On the choice of thickness of a film with (100) faces that gives HfSi4C5 (I-4) a desired mean nearest-neighbour distance

This section follows a search for the thickness of a film with (100) faces that gives HfSi4C5 (I-4) a mean nearest-neighbour distance of 1.884 Å, within 0.004 Å, the mean nearest-neighbour distance being calculated with SevenNet-0 in SevenNet. The search is confined to the settings 3.5, 7.1, 10.6 and 14.1 Å, since these are the only ones at which a run can be made.

We begin at 14.1 Å, where the calculation gives 1.895 Å.

The search began at an end of the available settings, where the result proved too high. With every remaining option on the opposite side, the natural next step was 10.6 Å, and it produced 1.886 Å.

This meets the target 1.884 Å within the tolerance, which concludes the search after two runs.